# Which share of S replaced by Se gives SiS2 (CdI2 type) the wanted band gap

This entry searches for the share of S replaced by Se at which SiS2 (CdI2 type) has a band gap of 0.851 eV, within 0.040 eV. All runs use r2SCAN+D3(BJ) in the unnamed code. Runs are available only at 0, 25, 50, 87.5 and 100 %.

At 87.5 %, the first run gives 0.754 eV. This is below the target. To find the direction, a second run is made at 100 %. It gives 0.734 eV. A straight line through the two latest runs meets the target at about 27 %. At 25 %, the nearest setting, the run gives 1.335 eV. Since the target falls between the runs at 25 % and 87.5 %, 50 % is tried next. It gives 0.863 eV. This is within the tolerance. The search ends. For exactly 0.851 eV, interpolation between runs gives about 54.1 %.